In this part I wanted to find out at which pressure the mean nearest-neighbour distance of W4MoC5 (Cm) reaches 2.1891 Å, within 0.0020 Å. To answer this I ran calculations with PET-MAD-S 1.6 in UPET. Runs were possible only at 0, 5, 10 and 20 GPa, so I had to choose from these values.

At 0 GPa, where I began, the value came out as 2.1996 Å.

Because pressure usually brings the atoms closer together, and my value was too high, I tried 10 GPa next and obtained 2.1775 Å.

From a linear estimate based on the last two runs, the target should be at about 4.8 GPa. I ran the closest available setting, 5 GPa, and got 2.1887 Å.

Because this result is within the tolerance of the target, I did not need any further runs.